# Finding the strain along [111] under uniaxial stress that gives FeCo (CsCl type) a chosen volume per atom

The question is which strain along [111] under uniaxial stress brings the volume per atom of FeCo (CsCl type) to 11.239 Å³, within 0.010 Å³. Runs with EAM in LAMMPS are used to find it. The calculations are available only at the following settings: -2, -1, 0, +1 and +2 %.

The first run, at 0 %, gives 11.373 Å³. The last result was too high. The correction follows from the fact that stretching a crystal usually gives it more volume. The next run was made at -1 %. This gave 11.309 Å³.

Following a straight line through the two latest results, the target should lie near -2.1 %. The run is made at -2 % and yields 11.245 Å³. The target was 11.239 Å³, and this result lies within the tolerance. The search therefore ends.

The runs described above are summarised below in chronological order.

```
strain (%)	volume per atom (Å³)
0	11.373
-1	11.309
-2	11.245
```